The task is to find the biaxial strain in the (100) plane at which the volume per atom of ZrSi2GeO8 (P2/m) reaches 9.59 Å³, within 0.02 Å³. PBE calculations in VASP provide the answer. The available runs cover -2, -1, 0, +1 and +2 % and no settings in between.

Starting at −2 %, the result is 9.49 Å³. The current result is too low, and stretching a crystal usually gives it more volume. The search therefore tries −1 % next and obtains 9.59 Å³. This is close enough to 9.59 Å³ to meet the tolerance, so no further runs follow.